We want to find the share of Si replaced by Ge at which the density of ZrSi2 (Cmcm) reaches 7.39 g/cm³, within 0.10 g/cm³. To answer this, we run PBEsol calculations in the unnamed plane-wave code. Only the following settings can be computed: 0, 12.5, 62.5, 87.5 and 100 %.

A first run at 0 % gives a value of 5.00 g/cm³. Since the first run sat at an extreme setting and gave too low a value, only one direction is left to search. The next run used 12.5 %. It gave 5.32 g/cm³.

By a linear estimate through the last two runs, the target lies near 93 %. The run at 87.5 %, the nearest available setting, gives 7.10 g/cm³. A linear estimate from the last two runs points to about 100 %. The nearest setting we can use is 100 %, and it gives 7.37 g/cm³. With this, the target of 7.39 g/cm³ is met within the tolerance, and we stop.